## Determination of the biaxial strain in the (0001) plane at which RuMo (WC type) attains a specified density of states near the Fermi level

The task is to find the biaxial strain in the (0001) plane at which RuMo (WC type) has a density of states near the Fermi level of 0.944 states/eV per atom, to within 0.008 states/eV per atom. The answer is sought through PBEsol calculations in VASP. Calculations are available at the following settings only: -0.8, 0, +0.8 and +1.6 %.

The first calculation, at 0 %, yields 0.892 states/eV per atom. This is too low, and a single run cannot show which way to move, so a second run is made at +0.8 %. It gives 0.940 states/eV per atom. That result lies within the tolerance, and the search is complete.